**Mean nearest-neighbour distance across crystals that contain lithium: locating a match**

Goal: a mean nearest-neighbour distance of 2.46 Å, with a tolerance of 0.03 Å. Candidates: 12 crystals that contain lithium. Method: r2SCAN in the unnamed code, one crystal per run.

Known in advance, the mean atomic mass of each candidate is listed below:

\begin{tabular}{lr}
\hline
candidate & mean atomic mass (u) \\
\hline
SrLi2Ta2S7 (I4/mmm) & 57 \\
LiHgSi12 (P6/mmm) & 39 \\
LiCuIBr (P3m1) & 69 \\
LiAg2Sn (P4\_2/mmc) & 85 \\
LiAlGe (P4/nmm) & 36 \\
LiAg (I4\_1/amd) & 57 \\
Li4Zn4AsP3 (P-43m) & 38 \\
LiOsO3 (R-3c) & 49 \\
Li2PdS2 (Immm) & 37 \\
LiSbSeS (Pm) & 60 \\
Li2AgSb (F-43m) & 61 \\
Li3InCo2O6 (C2/m) & 29 \\
\hline
\end{tabular}

The choice rests on earlier results for crystals that contain lithium. There, the mean nearest-neighbour distance is mostly larger where the mean atomic mass is higher.

1. First up: LiAg. Result: 2.81 Å.
2. The last result is above the target, so the search moves to a lower mean atomic mass. Li4Zn4AsP3, with 38 u, gives 2.48 Å.

This is the crystal that was looked for.